The Young's modulus of Al (fcc) should come to 127.2 GPa, within 5.0 GPa. I searched for the pressure that does this, using PBEsol in Quantum ESPRESSO. We can only run it at 0, 2.5, 5 and 10 GPa.

At 5 GPa, the result was 117.8 GPa.

That is too low. One run doesn't tell which way to go, so I ran a second one at 10 GPa. It gave 143.1 GPa.

No setting hits the target. 5 GPa and 10 GPa sit next to each other, and 127.2 GPa falls between their results. Neither is close enough. The best is 5 GPa at 117.8 GPa. Linear interpolation puts the target at about 6.9 GPa.